Biaxial strain in the (001) plane needed for a chosen strain normal to the plane in SrRuO3 (I4/mcm)

For SrRuO3 (I4/mcm), we look for the biaxial strain in the (001) plane that brings the strain normal to the plane to -0.99 %, to within 0.10 %, using PET-OMat-S calculations in UPET. The available settings are limited to -1.5, -0.75, +0.75 and +1.5 %.

First up is -1.5 %, giving 1.42 %. The current value is too high. It is known that a crystal that is stretched in a plane usually gets thinner across it, so +0.75 % is the sensible next setting. It gives -0.64 %.

Since the last step helped but fell short, we continue to +1.5 %. The result is -1.28 %. The search ends without a match. The target of -0.99 % falls between the results for the neighbouring settings +0.75 % and +1.5 %, and both miss the tolerance. +1.5 % comes closest with -1.28 %. Interpolating linearly puts the target at roughly +1.16 %.

For reference, the runs described so far are collected below in the order in which they were made.

```
strain (%)  normal strain (%)
-1.5                     1.42
0.75                    -0.64
1.5                     -1.28
```